Locating the share of Sb replaced by Bi at which Sb4Te3Se3 (C2/m) attains a prescribed lattice parameter c

For Sb4Te3Se3 (C2/m), the aim is to find the share of Sb replaced by Bi at which the lattice parameter c comes to 7.4194 Å within 0.0100 Å. Calculations with PET-MAD-S 1.6+D3(BJ), carried out in UPET 0.3.1, settle the matter. It should be kept in mind that the available settings are restricted to 0, 25, 50, 75 and 100 %, and no calculation can be performed between or beyond them.

The search opens with a run at 50 %, which gives 7.3318 Å. As the result is too low and one run is not enough to tell the direction, we try 0 % next, which gives 7.2207 Å.

Taking the last two results as lying on a straight line gives an estimate of about 89 % for the target. The closest setting available is 100 %, where the calculation gives 7.4228 Å. With this value inside the tolerance, the search comes to an end.